The volume per atom at which Mo (diamond) reaches the wanted pressure

We looked for the volume per atom that brings the pressure of Mo (diamond) to -10 GPa, with a tolerance of 1 GPa, using r2SCAN in the unnamed code. The runs were limited to 19.855, 20.757, 21.66, 22.526, 23.465, 24.367 and 25.27 Å³, so no other settings were available to us.

The run at 23.465 Å³ comes out at -4 GPa.

Our current value is too high. From physics we expect that a smaller volume means a higher pressure. Following that, we chose 25.27 Å³, and it gave -10 GPa. That lies within the tolerance of the target, so no more runs are needed.